### How I picked one of the crystals that contain vanadium for its shear modulus

I searched 15 crystals that contain vanadium for a shear modulus of 46.04 GPa, with a tolerance of 4.00 GPa, calculating one candidate at a time with PET-MAD-S 1.6 in UPET.

I collected the volume per atom of the candidates from earlier calculations in this table:

| candidate | volume per atom (Å³) |
|---|---|
| ScZr5VTe2 (Amm2) | 21.7 |
| VGaO4 (Cmmm) | 9.8 |
| TiNbV2Si4 (Pmmm) | 13.9 |
| NbVMo2O8 (P2/m) | 10.8 |
| ZrHfVN3 (P-3m1) | 10.8 |
| VWN (Cm) | 11.2 |
| Nb2V2CN3 (Cmmm) | 10.0 |
| Ti2Ta2NbVSi12 (C2) | 13.9 |
| Ta3VC2 (P3m1) | 13.1 |
| NbVP2 (Imm2) | 14.7 |
| VCdBiO6 (P-1) | 13.3 |
| TiVGe2 (R-3m) | 16.2 |
| V2N (I4_1/amd) | 10.5 |
| Sc2TaVAl2As2 (Pm) | 17.0 |
| ScVSbP (P6_3mc) | 18.5 |

I chose the next candidate using a trend from earlier results: for crystals that contain vanadium, a larger volume per atom mostly means a lower shear modulus. First I calculated Sc2TaVAl2As2 and got 59.94 GPa. Since the value is too high, the next choice is ScVSbP, whose volume per atom is larger at 18.5 Å³. The result is 69.17 GPa. That result for ScVSbP goes against the trend, so the volume per atom alone doesn't decide it. I continued from this point. With the value too high, the next candidate is ScZr5VTe2, with a larger volume per atom (21.7 Å³). It yields 46.00 GPa. That does it: ScZr5VTe2 gives 46.00 GPa, close enough to 46.04 GPa. It took three runs.